### A target maximum instantaneous d-shell moment among crystals of the CdI2 type

Among 9 crystals of the CdI2 type, which one reaches a maximum instantaneous d-shell moment of 1.003 μB within 0.030 μB? The maximum instantaneous d-shell moment is calculated for a single candidate at a time, using PBEsol+DMFT in w2dynamics 1.1.5 on the bands of Quantum ESPRESSO 7.5. All structures used here had first been relaxed with r2SCAN+D3(BJ). DMFT describes the paramagnet at 600 K. The table below gives the maximum lasting d-shell moment for each candidate, as obtained in earlier calculations.

| candidate | max. lasting moment of a d shell (μB) |
|---|---|
| NbS2 | 0.15 |
| VSe2 | 0.63 |
| NiO2 | 0.00 |
| PdO2 | 0.03 |
| TiTe2 | 0.13 |
| PdSe2 | 0.02 |
| NiS2 | 0.06 |
| PdTe2 | 0.03 |
| PdS2 | 0.04 |

Among crystals of the CdI2 type, a larger maximum lasting d-shell moment has mostly gone together with a larger maximum instantaneous d-shell moment in earlier results. This helps us decide which candidate to try.

We start with PdTe2, which gives 0.807 μB. The result is below the target, so we pick a crystal with a larger maximum lasting d-shell moment. TiTe2, at 0.13 μB, gives 1.547 μB. Going by a linear estimate through the last two results, the target lies at a maximum lasting d-shell moment near 0.06 μB. Among the remaining crystals, NiS2 is closest with 0.06 μB, and it gives 1.035 μB. The straight line through the last two results meets the target at a maximum lasting d-shell moment of about 0.06 μB, so PdS2, with 0.04 μB, comes next. It gives 1.013 μB. With this result inside the tolerance, the search has found its crystal after four runs.